Selecting among crystals that contain tin by elastic constant C13

Target: an elastic constant C13 of 51.40 GPa, within 1.00 GPa, among 13 crystals that contain tin. Each candidate is calculated with r2SCAN in VASP 6.6.1, one after the other. Earlier calculations provide the mean nearest-neighbour distance for the candidates as follows.

```
candidate	structure	mean nearest-neighbour distance (Å)
GeSn	P-3m1	2.626
KLaSn2O6	P4/mmm	2.186
SiSnC2	P6_3mc	1.950
CuSnPF	P4/mmm	2.246
Sn2SbBr	P-6m2	3.133
Si3Sn	P3m1	2.423
MgSnPbSe3	P3m1	2.907
BeSnP2	I-42d	2.278
Be2SiSnSb4	I-4	2.519
MgSnN2	R3m	2.047
Si7Sn	P-4m2	2.394
LaSnPb2	P4/mmm	3.460
SnC	P6_3mc	2.185
```

The choice of candidate follows a trend from earlier results for crystals that contain tin: where the mean nearest-neighbour distance is larger, the elastic constant C13 is mostly lower.

The first run, for KLaSn2O6, yields an elastic constant C13 of 101.23 GPa. The result lies above the target. Next is Sn2SbBr, whose mean nearest-neighbour distance of 3.133 Å is larger, and the calculation gives 27.91 GPa. A straight line through the last two results puts the target at a mean nearest-neighbour distance of about 2.830 Å. Of the remaining candidates, MgSnPbSe3 comes nearest, at 2.907 Å, and gives 41.39 GPa. From the last two results, a linear estimate puts the target at about 2.739 Å in mean nearest-neighbour distance. Among those left, GeSn is nearest at 2.626 Å, and its result is 27.87 GPa. For GeSn, the result moved the wrong way. The mean nearest-neighbour distance is therefore not the only factor, and the search continues. Since the value is below the target, a crystal with a smaller mean nearest-neighbour distance is chosen next. This is BeSnP2, at 2.278 Å, and it gives 51.57 GPa. That is within the tolerance, which ends the search with this crystal.